To settle which biaxial strain in the (0001) plane yields a density of 5.93 g/cm³ for HfMoS4 (P-6m2), within 0.01 g/cm³, a series of PBE+D3(BJ) calculations was run in VASP 6.6.1. Runs are available at -1.5, -1, -0.5 and 0 % and at no other settings.

Starting at 0 %, the calculation returns 5.81 g/cm³.

It is known that stretching a crystal usually lowers its density. Since the value found so far is too low, the search shifts accordingly to -1 %, where the result is 5.91 g/cm³.

The direction was right and the distance too short. Going on to -1.5 % gives 5.96 g/cm³.

The search closes without a match. The target of 5.93 g/cm³ lies between the results for -1.5 % and -1 %, two adjacent settings, but both miss by more than the tolerance allows. Of the pair, -1 % comes nearest with 5.91 g/cm³. Interpolating linearly between them puts the target at about -1.20 %.